# Search over number of layers for a given minimum direct gap of GeSe (Pnma)

For GeSe (Pnma), the number of layers is varied until the minimum direct gap is within 0.010 eV of 0.956 eV. The runs use PBE+rVV10L in VASP. Geometries come from a prior relaxation with rev-vdW-DF2. The available settings are limited to 1, 2, 3 and 4 layers.

The first run, at 4 layers, gives 0.836 eV. Starting from an extreme setting gave a value that is too low. That leaves settings on one side only, and the next run, with 3 layers, gives 0.875 eV. The previous step did not go far enough, so 1 layer is tried next, with the result 1.098 eV. Runs at 1 layer and 3 layers lie on either side of the target, so 2 layers is tried in between, giving 0.954 eV. This run is within the tolerance. No further settings are tried.